Target band gap for AlN (rock salt) through adjustment of the shear strain between [001] and [110]

The question here is at which shear strain between [001] and [110] the band gap of AlN (rock salt) reaches 4.113 eV, within 0.020 eV. We answer it with PBE+D3(BJ) calculations in Quantum ESPRESSO 7.5. We took the structures as relaxed with PBEsol and did not relax them again. We can run the calculation at 0, +1.2, +2.4 and +3.6 %, and at no other setting.

At 0 %, the first calculation gives 4.546 eV.

Because the first run already sat at the end of the range and came out too high, every remaining setting lies on one side of it. We therefore continued with +1.2 % and obtained 4.439 eV.

The result moved toward the target without reaching it. Going further, to +2.4 %, gives 4.293 eV.

A straight line through the last two runs reaches the target at about +3.9 %. The nearest available setting is +3.6 %, which gives 4.122 eV.

With this result inside the tolerance, the search is complete. It took four runs in total.